The target is a net spin moment per atom of 0.21 μB, within 0.02 μB, among 9 crystals of space group P2_1. The net spin moment per atom is obtained for one candidate at a time from PBEsol calculations in the unnamed code.

The volume per atom of each candidate is known from earlier calculations and is listed below.

| candidate | volume per atom (Å³) |
|---|---|
| NbMnSi2 | 13.61 |
| CoRuSiGe | 12.55 |
| Fe2SiGe | 11.45 |
| AlCo2Si | 11.15 |
| CrCoSi2 | 11.22 |
| NbMnSn2 | 18.65 |
| MnGaFeAs | 12.57 |
| NbMnGe2 | 15.01 |
| FeMoSi2 | 12.57 |

For crystals of space group P2_1, earlier results indicate that the net spin moment per atom is mostly larger where the volume per atom is larger. The choice of the next candidate follows this.

For Fe2SiGe, the first candidate, the calculated net spin moment per atom is 0.45 μB. With the value too high, AlCo2Si is chosen next for its smaller volume per atom of 11.15 Å³. Its result is 0.22 μB. Having reached the target after two runs, the search ends with this crystal.